The goal here is to find the biaxial strain in the (001) plane at which Ti2Ag (I4/mmm) has a density of 6.725 g/cm³, within 0.006 g/cm³. We answer this with PBEsol, using ABINIT 10.8.3. The runs can only be made at the following settings: -1, 0, +1 and +2 %.

At -1 %, the first run gives a value of 6.814 g/cm³. To correct a value that is too high, we use the fact that stretching a crystal usually lowers its density. This leads to 0 %, and the run gives 6.774 g/cm³.

The last two runs define a straight line, which crosses the target at about +1.2 %. At +1 %, the nearest available setting, the result is 6.742 g/cm³. From the last two runs, a linear estimate gives about +1.5 %. The run at +2 %, the nearest setting available, yields 6.713 g/cm³. Since +1 % and +2 % are neighbours and their results bracket 6.725 g/cm³ without either being close enough, no setting satisfies the tolerance. We report +2 % as the closest, with 6.713 g/cm³, and note that linear interpolation gives about +1.6 % for the target.

The table below lists all the runs described above, in the order in which they were carried out.

```
strain (%),density (g/cm³)
-1,6.814
0,6.774
1,6.742
2,6.713
```